Determination of the biaxial strain in its plane required for a target ionisation energy in ZrHfSnS6 (single layer)

Calculations at the PBE level with GPAW 26.7.0 were used to find the biaxial strain in its plane for which the ionisation energy of ZrHfSnS6 (single layer) equals 6.652 eV to within 0.010 eV. No runs are possible at settings other than -1.2, 0, +1.2 and +2.4 %.

A value of 6.737 eV resulted from the initial run at +1.2 %. The first result is above the target, so a second point at -1.2 % was calculated to find the direction of change. A value of 6.554 eV was obtained. A linear estimate based on the last two results places the target near +0.1 %. The closest available setting is 0 %, at which 6.650 eV was obtained. This result agrees with the target within the tolerance, so that no further runs were required.